Using PBE0@PBE in GPAW, we calculate the band gap of 10 crystals that contain antimony one by one until one comes within 0.030 eV of 1.514 eV. Before these calculations, all structures were relaxed with PBEsol.

The mean atomic mass is already known for every candidate, as listed below.

| candidate | mean atomic mass (u) |
|---|---|
| Al8Sb3AsP4 (R3m) | 49 |
| KNa2Sb (Heusler) | 52 |
| NbPb2SbO6 (Amm2) | 73 |
| Al6SbAsP4 (Cm) | 40 |
| Li2PbSb2O7 (I4/mmm) | 48 |
| AlGa2Sb3 (I-4m2) | 89 |
| Li3Sb (Fm-3m) | 36 |
| Na2Sb2TeSe3 (Pm) | 82 |
| Na3SbSe4 (I-43m) | 63 |
| AlGa4Sb5 (I-4) | 91 |

The choice is guided by a trend seen in earlier results for crystals that contain antimony: the ones with a higher mean atomic mass mostly have a smaller band gap.

Our first calculation is for KNa2Sb. The result is 2.025 eV. To bring the value down, we choose a crystal with a higher mean atomic mass, namely Na2Sb2TeSe3 (82 u). The result is 1.783 eV. That is too high, so we pick a crystal with a higher mean atomic mass next: AlGa4Sb5, whose mean atomic mass is 91 u. It gives 1.534 eV. This is close enough to the target of 1.514 eV, so the search ends with this crystal after three runs.